Target: a volume per atom of 21.28 Å³, within 0.30 Å³, among 12 crystals of space group C2/m that contain sulfur. Method: r2SCAN+rVV10 in the unnamed code, one candidate per run. The table gives the known mean atomic mass of all candidates.

```
candidate  mean atomic mass (u)
Zn6SeS5                      53
ZrSeS                        67
As2S3                        49
PtSnSe2S2                    89
As4Te3S3                     78
In4Te3S3                     94
Zr2TaS6                      62
CdPbS2                       96
TiPtS4                       62
TiMoS4                       45
Ti2TaS6                      52
PtSnS4                       74
```

For crystals of space group C2/m that contain sulfur, earlier results suggest that the mean atomic mass and the volume per atom mostly rise together. Candidates with a higher mean atomic mass are therefore expected to have a larger volume per atom.

1. The first run is for TiMoS4 and gives 18.36 Å³.
2. The result lies below the target, which points to a higher mean atomic mass. The next candidate is Zr2TaS6, with 62 u, and it gives 21.57 Å³.

This meets the target: Zr2TaS6 gives 21.57 Å³. In all, two runs were needed.